Finding the biaxial strain in its plane that gives In2TeSe (single layer) a chosen electron affinity

We want to find the biaxial strain in its plane at which In2TeSe (single layer) has an electron affinity of 3.89 eV, within 0.01 eV. To find it, we use calculations with LDA, carried out in CP2K. Calculations are available only at the following settings: -1, 0, +1 and +2 %.

At 0 %, the first calculation gives 3.83 eV. This is too low, and a single run does not show which way to go. So a second run is made at +2 %. It gives 3.94 eV. Taking the last two runs and joining them with a straight line, we expect the target at roughly +1.1 %. The closest available setting, +1 %, gives 3.89 eV. This is within the tolerance of the target, so the search ends here.